The question is at which biaxial strain in the (001) plane the strain normal to the plane of Hf2TiNbN4 (Pmn2_1) equals 1.1 %, to within 0.1 %. It is answered by PET-OMAD-S calculations carried out in UPET. Runs are available only at the following settings: -2, -1, +1 and +2 %.

The initial calculation at −2 % yields 1.3 %. Because a crystal that is stretched in a plane usually gets thinner across it, and the value obtained so far is too high, the search moves to +1 %. This run gives −0.7 %. The target lies between the results at −2 % and +1 %. The next run is at −1 %, which lies between them, and gives 0.7 %. No available setting meets the tolerance. The target of 1.1 % falls between the results for −2 % and −1 %, which are adjacent settings. Closest result: 1.3 %, with −2 %. A straight line between the two results gives the target at approximately −1.7 %.